Locating the biaxial strain in the (0001) plane at which La2SO2 (P-3m1) reached the desired minimum direct gap

Calculations with LDA (VWN) in FLEUR were made to find at which biaxial strain in the (0001) plane the minimum direct gap of La2SO2 (P-3m1) would come to 3.02 eV, with a tolerance of 0.01 eV. The atomic positions and cells had been relaxed with PBE before the present calculations were made. Only the settings -0.75, 0, +0.75 and +1.5 % were open to calculation.

The search began at 0 %, where the value came out at 2.98 eV. The value was too low. Since one run alone did not indicate the direction, a second one followed at -0.75 %, giving 2.94 eV. A straight line through the last two runs reached the target at about +0.75 %. The nearest available setting was +0.75 %, which gave 3.02 eV. This result met the target of 3.02 eV within the tolerance, which ended the search after three runs.